### Screening of crystals that contain scandium for a chosen maximum zone-centre phonon frequency without LO shift

This section looks among 12 crystals that contain scandium for one whose maximum zone-centre phonon frequency without LO shift lies within 20.0 cm⁻¹ of 804.2 cm⁻¹. Each candidate was calculated in turn with SevenNet-l3i5 in SevenNet 0.13.0. Earlier calculations provide the following values of the bulk modulus for the candidates.

\begin{tabular}{lr}
\hline
candidate & bulk modulus (GPa) \\
\hline
La2YScO6 (Pm) & 49.7 \\
ScTa2AlO8 (P2) & 192.5 \\
Ba2ScSbO6 (P4/mmm) & 122.2 \\
ScInO3 (R32) & 163.3 \\
La3ScO6 (R3) & 110.0 \\
ScAlO3 (R3) & 160.3 \\
LuY2ScO6 (P-6m2) & 145.9 \\
ScAlSe3 (P6\_3/mmc) & 62.9 \\
Sc2CdTe4 (I-4) & 21.0 \\
Sc2Al2InN5 (C2/m) & 186.3 \\
ScGaCu2O4 (P-3m1) & 145.3 \\
ScAl5N6 (R3) & 180.2 \\
\hline
\end{tabular}

Among crystals that contain scandium, a higher bulk modulus has mostly gone with a higher maximum zone-centre phonon frequency without LO shift in earlier results. This guided the choice of candidates. A first calculation for LuY2ScO6 gave 606.8 cm⁻¹. The value was too low. ScTa2AlO8 has a higher bulk modulus (192.5 GPa) and gave 806.5 cm⁻¹. This crystal is the one that was sought, and the search ended after two runs.